Screening of crystals of space group Cmmm that contain tungsten for a set product of resistivity and mean free path

Which of 13 crystals of space group Cmmm that contain tungsten has a product of resistivity and mean free path of 5.2 ×10⁻¹⁶ Ω m², within 0.5 ×10⁻¹⁶ Ω m²? The product of resistivity and mean free path is calculated with PBEsol in the unnamed plane-wave code, one candidate at a time.

The table below lists the volume per atom of each candidate, taken from earlier calculations.

<table>
<tr><th>candidate</th><th>volume per atom (Å³)</th></tr>
<tr><td>TiW3</td><td>15.7</td></tr>
<tr><td>TaW</td><td>16.5</td></tr>
<tr><td>NbWSi2Ge2</td><td>14.6</td></tr>
<tr><td>NbWSi4</td><td>13.9</td></tr>
<tr><td>NbW</td><td>16.4</td></tr>
<tr><td>RuW</td><td>14.6</td></tr>
<tr><td>TaWMo4</td><td>15.7</td></tr>
<tr><td>WMoSi2Ge2</td><td>14.1</td></tr>
<tr><td>VW</td><td>14.3</td></tr>
<tr><td>HfW2N</td><td>14.4</td></tr>
<tr><td>VWSi4</td><td>13.0</td></tr>
<tr><td>TiW</td><td>15.6</td></tr>
<tr><td>Ta5W</td><td>17.3</td></tr>
</table>

The choice is guided by earlier results for crystals of space group Cmmm that contain tungsten: those with a larger volume per atom mostly have a smaller product of resistivity and mean free path.

1. For the first candidate, NbWSi2Ge2, the result is 17.6 ×10⁻¹⁶ Ω m².
2. Too high. Next comes TiW3, whose volume per atom is larger at 15.7 Å³, and it gives 7.5 ×10⁻¹⁶ Ω m².
3. NbW follows, as its volume per atom of 16.4 Å³ is larger and the last result was too high. The result is 6.7 ×10⁻¹⁶ Ω m².
4. Since the result is too high, TaW is chosen for its larger volume per atom (16.5 Å³). It gives 6.4 ×10⁻¹⁶ Ω m².
5. Ta5W follows, as its volume per atom of 17.3 Å³ is larger and the last result was too high. The result is 5.5 ×10⁻¹⁶ Ω m².

This is within the tolerance of the target, so this crystal is the one sought.